The task is to determine the biaxial strain in the (0001) plane that brings the minimum direct gap of Lu2O3 (P-3m1) to 3.96 eV within 0.01 eV. All runs use PBE in FLEUR. The geometries used here come from an earlier relaxation with PBEsol. Runs are available only at the following settings: -1.5, -0.75, 0, +0.75 and +1.5 %.

Run 1 at -0.75 %: 3.94 eV. This is below the target. One run does not show which direction to go, so a second run is made at -1.5 %. It gives 3.96 eV. This satisfies the tolerance, so no further runs are needed. Total: two runs.